The question addressed here is at which strain along [0001] under uniaxial stress the maximum zone-centre phonon frequency without LO shift of NbN (NiAs type) comes to 649.4 cm⁻¹ within 2.0 cm⁻¹. Calculations with PBE in Quantum ESPRESSO 7.5 provide the answer. Runs can be carried out at -1, 0, +1 and +2 %, and at no other setting.

Starting at 0 %, the calculation returns 639.1 cm⁻¹. As the value falls short of the target and the direction of change is not yet known, a further run at −1 % is made. It yields 650.3 cm⁻¹. With the result inside the tolerance, the search is complete after two runs.